To find which of 16 crystals that contain zirconium has a formation energy within 0.100 eV/atom of −2.057 eV/atom, I calculated the candidates in turn with LDA, using SIESTA 5.4.2.

The table below lists the mean nearest-neighbour distance of each candidate, which I took from earlier calculations.

| candidate | mean nearest-neighbour distance (Å) |
|---|---|
| ZrTi2Pb3O9 (Cmmm) | 2.085 |
| ZrTi3Si4 (Pm) | 2.483 |
| BaZr2PbO6 (Pmm2) | 2.169 |
| ZrSi3C4 (P3m1) | 1.919 |
| ZrTiSe4 (P-3m1) | 2.604 |
| ZrPbSeO2 (P4/mmm) | 2.356 |
| Zr3HfSe8 (C2/m) | 2.646 |
| ZrHfCoP (Pm) | 2.436 |
| ZrTiN2 (C2/m) | 2.136 |
| ZrWO5 (Pm) | 1.886 |
| ZrHfW2Mo2 (Imm2) | 2.794 |
| ZrPt3 (Cu3Au type) | 2.809 |
| ZrAg (R-3m) | 2.932 |
| ZrVSiGe (Pmm2) | 2.630 |
| ZrTi2N3 (C2/c) | 2.111 |
| ZrHfSi2O8 (I-4) | 1.728 |

Among crystals that contain zirconium, a larger mean nearest-neighbour distance has mostly gone with a higher formation energy in earlier results. I let that steer which candidate to try.

First up was ZrTi2Pb3O9, at −2.755 eV/atom. Too low. Next I took ZrPbSeO2, whose mean nearest-neighbour distance is larger (2.356 Å), and got −2.103 eV/atom. That makes this the crystal I was after, matching −2.057 eV/atom closely enough.